Screening crystals that contain gallium for a specified elastic constant C33

Among 13 crystals that contain gallium, we seek an elastic constant C33 of 371.9 GPa, allowing a deviation of 10.0 GPa. Calculations with PET-OMAD-S in UPET proceed one candidate at a time. Previous calculations provide the formation energy of all candidates, and the following table summarizes them.

```
candidate	formation energy (eV/atom)
Ga3In4Sb7 (R3m)	-0.0776
Li3GaIn (R3m)	-0.3245
AlGa4N5 (R3m)	-0.7786
Ga2In3AsP4 (R3m)	-0.2331
Ga4SbAsP2 (I-42m)	-0.2747
Al2GaAsN2 (I-4m2)	-0.5857
AlGa3P4 (P3m1)	-0.4373
GaInS3 (R32)	-0.5517
Ga2In5SbAs6 (R3m)	-0.1741
YSc2Ga2N5 (R3m)	-1.2201
GaBPN (P3m1)	-0.4804
Al2GaAs3 (P3m1)	-0.3893
Ga4C3 (R-3m)	0.5092
```

The choice of the next candidate follows a trend seen in earlier results for crystals that contain gallium: a higher formation energy mostly comes with a lower elastic constant C33.

The first candidate is Ga2In3AsP4, and its elastic constant C33 comes out as 132.2 GPa.

Too low a value calls for a lower formation energy. With -1.2201 eV/atom, YSc2Ga2N5 fits, and its calculation yields 377.5 GPa.

Here the result agrees with the target of 371.9 GPa, which identifies this crystal as the one sought.